# Setting the mean nearest-neighbour distance of ScPb2BiO6 (P4/mmm) by adjusting the pressure

I ask at which pressure the mean nearest-neighbour distance of ScPb2BiO6 (P4/mmm) reaches 2.2164 Å, within 0.0010 Å, and answer this with CHGNet 0.3.0 calculations in the chgnet package. I could only run calculations at 0, 1.5, 3 and 6 GPa, so the answer is restricted to these settings.

The initial run at 1.5 GPa gives a value of 2.2225 Å.

At this point my result was too high. It is known that pressure usually brings the atoms closer together, so the next setting I chose was 6 GPa, and it yielded 2.2027 Å.

The last two runs, joined by a straight line, put the target at roughly 2.9 GPa. At 3 GPa, the nearest available setting, I find 2.2157 Å.

This matches the target of 2.2164 Å within the tolerance, so I stopped the search after three runs.